At what pressure does ZrPbS (P4/nmm) reach a lattice parameter a of 3.9633 Å, to within 0.0010 Å? Calculations with PBEsol in Quantum ESPRESSO can settle this. You can't pick an arbitrary value here. Runs are possible only at 0, 0.5, 1 and 1.5 GPa.

A first calculation at 0 GPa comes out at 3.9706 Å. The value so far is too high. Since pressure usually shortens the lattice parameters, the next setting to try is 1 GPa, and that gives 3.9564 Å. A straight line through the last two runs reaches the target at about 0.51 GPa. The nearest available setting is 0.5 GPa, which gives 3.9633 Å. That meets the target within the tolerance, and the search ends here.